Which of 10 crystals of four elements has a band gap of 3.90 eV, within 0.20 eV? The band gap is calculated with r2SCAN in the unnamed plane-wave code, one candidate at a time.

The following table gives each candidate with its mean nearest-neighbour distance, taken from earlier calculations.

```
candidate            mean nearest-neighbour distance (Å)
LaLuIn2O6 (I-42m)                                   2.16
HfTa2Nb2N5 (I4/mmm)                                 2.19
In6AsPN4 (P3m1)                                     2.25
MgAlPO5 (P2_1/c)                                    1.64
In2Pb3O5F2 (I4/mmm)                                 2.27
ZrSn2Pb3O9 (Pmm2)                                   2.13
Zr2TiMoN4 (I-4m2)                                   2.18
ZrSiN2O (Cc)                                        1.73
Cs2AgSbCl6 (Fm-3m)                                  2.89
ZrSi4GeO12 (C222)                                   1.64
```

For crystals of four elements, earlier results indicate that the band gap is mostly smaller where the mean nearest-neighbour distance is larger. The choice of candidates follows this.

The search begins with Zr2TiMoN4. Its band gap is 0.00 eV.

Below the target, the search moves to a smaller mean nearest-neighbour distance and takes ZrSi4GeO12 (1.64 Å). This gives 5.33 eV.

From a straight line through the two latest results, the target corresponds to a mean nearest-neighbour distance of roughly 1.78 Å. Among the remaining crystals, ZrSiN2O (1.73 Å) is closest. Its result is 3.81 eV.

This crystal satisfies the tolerance and is the one looked for, and the search concludes after three runs.